Which of 16 crystals of space group P3m1 has a minimum optical phonon frequency of 32.6 cm⁻¹, within 3.0 cm⁻¹? We calculate the minimum optical phonon frequency one candidate at a time with PBE in VASP 6.6.1. Known values of the volume per atom, from earlier calculations, are as follows:

| candidate | volume per atom (Å³) |
|---|---|
| ScAlGa2N4 | 12.190 |
| HgCdSe2 | 30.388 |
| Pb2SeS | 34.974 |
| CdPbSe2 | 34.769 |
| SiSnP2 | 28.158 |
| Mg2Cd2TeS3 | 26.781 |
| Zn4Te3Se | 28.047 |
| Si2PbC3 | 12.997 |
| InAuTe2 | 35.018 |
| Be2Cd2TeS3 | 22.072 |
| SiSnC2 | 13.389 |
| Mg3Cd3SeS5 | 25.193 |
| AlGa3Sb4 | 30.093 |
| Al2GaInN4 | 12.204 |
| MgZnCd2O4 | 14.589 |
| ZnHg2S3 | 24.619 |

Candidates are chosen using a trend seen in earlier results for crystals of space group P3m1. Those with a larger volume per atom mostly show a lower minimum optical phonon frequency. First, HgCdSe2: the result is 27.8 cm⁻¹. To raise the value, the next candidate has a smaller volume per atom. This is SiSnP2 at 28.158 Å³, giving 71.0 cm⁻¹. From the last two results, a linear estimate points to a volume per atom of roughly 30.140 Å³. Among those left, AlGa3Sb4 is closest with 30.093 Å³. It returns 35.2 cm⁻¹. The result is close enough to 32.6 cm⁻¹, and this crystal completes the search.